Identification of a crystal with a given volume per atom among crystals of space group I-4

Calculations with PBEsol in the unnamed plane-wave code are used to find, among 13 crystals of space group I-4, one with a volume per atom of 20.9 Å³ within 0.8 Å³. Each calculation treats a single candidate.

The table below gives the known mean atomic mass of every candidate.

| candidate | mean atomic mass (u) |
|---|---|
| Zr2SiGeO8 | 34.26 |
| MgCdSn2P4 | 62.25 |
| ZnCu2SiSe4 | 67.06 |
| GaAgSiSe4 | 74.51 |
| BPO4 | 17.63 |
| SrCaAu4O8 | 74.54 |
| AlPO4 | 20.33 |
| AlAgSiTe4 | 96.19 |
| Na2BeSnS4 | 37.74 |
| GaPO4 | 27.45 |
| SnSiO4 | 35.13 |
| Cd4HgS5 | 81.05 |
| CaGaInTe4 | 105.00 |

For crystals of space group I-4, previous calculations indicate that the volume per atom is mostly larger where the mean atomic mass is higher. The candidates are selected on this basis.

The first candidate is CaGaInTe4, whose volume per atom comes out as 32.0 Å³.

Being above the target, the result points to a crystal with a lower mean atomic mass. For ZnCu2SiSe4, with 67.06 u, the calculation gives 20.7 Å³.

This crystal is therefore the one sought, and the search ends.